This search covers 8 crystals of space group P2/m. It looks for a minimum direct gap of 2.93 eV, within 0.08 eV. Each run is a PBE+D3 calculation in CP2K for a single candidate.

The following table gives the mean nearest-neighbour distance of the candidates. These values come from earlier calculations.

```
candidate   mean nearest-neighbour distance (Å)
AlGaCu2O4                                1.9043
GeSn3S8                                  2.5328
NaGaH4O4                                 1.2111
BaSrAs4O12                               1.9635
BaSrSb4O12                               2.1194
BaSrBi4O12                               2.2159
SnSeS                                    2.6657
GaAgH4O4                                 1.2252
```

Earlier results for crystals of space group P2/m show a trend. Those with a larger mean nearest-neighbour distance mostly have a smaller minimum direct gap. This guides the choice of candidates. AlGaCu2O4 is calculated first. It gives 1.21 eV. Too low. The next pick is NaGaH4O4, whose mean nearest-neighbour distance is smaller, at 1.2111 Å. It gives 2.93 eV. This is the crystal looked for. The search concludes.